Tuning the band gap of LuNbO4 (P-4m2) by pressure

Using CP2K 2026.2 with PBE, we search for the pressure giving LuNbO4 (P-4m2) a band gap of 1.26 eV, within 0.01 eV. Structural relaxation was done separately, with PBEsol. Runs can only be done at 0, 5, 10 and 20 GPa.

We start at 5 GPa and obtain 1.23 eV. That is too low, and one run does not show which way to go, so a second run follows at 0 GPa. It gives 1.28 eV. Closest to 1.26 eV is 0 GPa, with 1.28 eV, but it still lies outside the tolerance, as does its neighbour in the pair 0 GPa and 5 GPa. The target lies between their results. Drawing a straight line between them, it would be met at about 2.0 GPa.